This memo tracks a search on Zn2GaCuTe4 (I-42m). The biaxial strain in the (100) plane is varied until the in-plane stress is -1.2 GPa within 0.1 GPa. All runs use AM05 in VASP. The run grid is fixed at -1.6, -0.8, +0.8 and +1.6 %. Points between these settings cannot be run.

The first run is at +1.6 %. It gives 1.0 GPa. The last result was too high. The next step follows because more stretching needs more tensile stress. It is -0.8 %, which gives -0.6 GPa.

The last two points, joined by a straight line, hit the target near -1.70 %. Next run: -1.6 %. Result: -1.2 GPa. This falls within the tolerance, and the search is done.